Screening of crystals of space group P4/mmm for a specified Drude plasma energy

Among 12 crystals of space group P4/mmm, the crystal with a Drude plasma energy of 5.405 eV, within 0.100 eV, was searched for by calculating candidates individually with r2SCAN in the unnamed code. The structures were not relaxed in this step but had already been optimised with PBEsol. Values of Fermi velocity for each candidate, taken from earlier calculations, are listed below.

| candidate | mean Fermi velocity (×10⁵ m/s) |
|---|---|
| In2CuRh | 6.1 |
| NbAlRu2 | 4.8 |
| TiTaIr2 | 4.6 |
| TiTaRu2 | 3.6 |
| TaNbRu2 | 4.3 |
| CoRuSi2 | 4.1 |
| Al2CuPt | 10.7 |
| CuAu | 11.8 |
| TiNbRu2 | 3.7 |
| CoNiSi2 | 4.1 |
| Al2CuRh | 7.4 |
| Al2CuIr | 7.3 |

Earlier data for crystals of space group P4/mmm suggest that the Fermi velocity and the Drude plasma energy vary together: where the Fermi velocity is higher, the Drude plasma energy is mostly higher as well. The choice of candidates followed this pattern. The search started with Al2CuPt, yielding 7.548 eV. The result lies above the target. The next candidate, Al2CuIr, has a lower Fermi velocity (7.3 ×10⁵ m/s) and gave 6.387 eV. A linear estimate based on the two latest results puts the target near a Fermi velocity of 4.4 ×10⁵ m/s. The nearest remaining candidate is TaNbRu2, with 4.3 ×10⁵ m/s, which yielded 5.772 eV. To lower the value, a candidate with a lower Fermi velocity was selected. TiTaRu2, with 3.6 ×10⁵ m/s, gave 4.707 eV. Since the value was too low, CoNiSi2 was calculated next, its Fermi velocity of 4.1 ×10⁵ m/s being higher. The result was 5.349 eV. This crystal thus satisfies the target of 5.405 eV and concludes the search.